Finding the share of Ga replaced by Zn at which AlGa2SbAs2 (P3m1) reaches a target lattice parameter a

This search varies the share of Ga replaced by Zn for AlGa2SbAs2 (P3m1) until its lattice parameter a comes within 0.003 Å of 4.087 Å. Each run uses r2SCAN+D4 in the unnamed code. Runs are possible only at 0, 5.56, 12.5 and 25 %.

At 25 %, the first result is 4.051 Å. The opening run takes an extreme setting. Its value comes out too low, so only the settings on one side stay in play. Next is 12.5 %, which gives 4.074 Å.

A straight line through the last two runs reaches the target near 5.4 %. The nearest available setting is 5.56 %, which gives 4.088 Å. This meets the target of 4.087 Å within the tolerance, and the search stops.